Calculations with MACE-MPA-0, run in MACE 0.3.16, were used to find the share of Ga replaced by Zn that brings the lattice parameter c of ZrGa2 (Cmmm) to 4.079 Å, allowing a deviation of 0.001 Å. For this question the available runs cover 0, 4.17, 6.25 and 12.5 % only.

The opening run is made at 0 % and comes out at 4.057 Å. The opening run sat at the end of the available range and fell short of the target. Only one direction is left to try, so 6.25 % follows, with a result of 4.069 Å. A linear estimate from the last two results puts the target near 11.5 %, so the next run is at 12.5 %, the closest setting available, and gives 4.078 Å. The result lies within the allowed deviation from the target, so the search ends after three runs.